Our goal is a density of 6.734 g/cm³ for HgZnTe2 (R3m), within 0.020 g/cm³, and the setting we can change is the biaxial strain in the (0001) plane. We find it by running PBEsol calculations in VASP. To answer this, we work with a short list of settings: -1.2, 0, +1.2 and +2.4 %. No other settings can be used for the runs.

Our first calculation is at 0 %, and the result is 6.937 g/cm³.

Let us use what we know from physics. The current value is too high, and stretching a crystal usually lowers its density. That points us toward +2.4 %, and the calculation gives 6.731 g/cm³. We have reached 6.734 g/cm³ within the tolerance, and the search ends here.